## Locating the pressure at which K2TeOF4 (Cmcm) attains a given band gap

The aim here is to find the pressure for which K2TeOF4 (Cmcm) has a band gap of 4.812 eV, within 0.010 eV, using PBE calculations in GPAW 26.7.0. All structures used here were relaxed beforehand with r2SCAN. Runs are limited to 0, 1.5, 3 and 4.5 GPa, and no intermediate settings are available.

A first calculation is made at 0 GPa and gives 4.914 eV. A value that is too high at the outermost setting leaves only one direction for the search. The next run therefore used 3 GPa, and the value obtained was 4.771 eV. From the last two runs, a linear estimate puts the target at roughly 2.1 GPa. The run at 1.5 GPa, the nearest available setting, gives 4.841 eV. The target of 4.812 eV falls between the results obtained for 1.5 GPa and 3 GPa, two adjacent settings, and both miss it by more than the tolerance. The search therefore ends with 1.5 GPa as the closest setting, at 4.841 eV. A straight line through the two results reaches the target near 2.1 GPa.